# Looking through crystals of four elements for a crystal of the right effective electron mass

We want to find, among 12 crystals of four elements, one with an effective electron mass of 0.61 mₑ (within 0.02 mₑ). Each candidate is calculated in turn using TPSS in VASP 6.6.1. The atomic positions and cell shapes were taken from a prior r2SCAN relaxation.

The table below lists the band gap of each candidate, as known from earlier calculations.

| candidate | band gap (eV) |
|---|---|
| Y2MgP2Br2 (R3m) | 1.3 |
| GeSn2Te2Se (P3m1) | 0.4 |
| KScZr2O6 (Amm2) | 3.6 |
| Al5InP4N2 (Pm) | 0.6 |
| Si2GeSnO8 (Imm2) | 2.9 |
| Sc2AlIn3N6 (P2/m) | 1.0 |
| Al5InSb5As (Pm) | 0.9 |
| BaSn2PbO6 (Pmm2) | 1.3 |
| YScIn2N4 (I-4m2) | 1.2 |
| MgSiP2O8 (Amm2) | 3.8 |
| HfPbBi2O6 (Pmm2) | 1.0 |
| Sr2Ti3PbO9 (P4/mmm) | 2.0 |

Among crystals of four elements, the earlier results show a trend: a larger band gap mostly comes with a larger effective electron mass. This tells us where to look. For the first calculation I took Al5InP4N2. The result is 0.22 mₑ. That falls short, so the next candidate is Sr2Ti3PbO9, with a larger band gap of 2.0 eV. Its result is 0.61 mₑ. That is within tolerance, so this crystal is the answer to the search.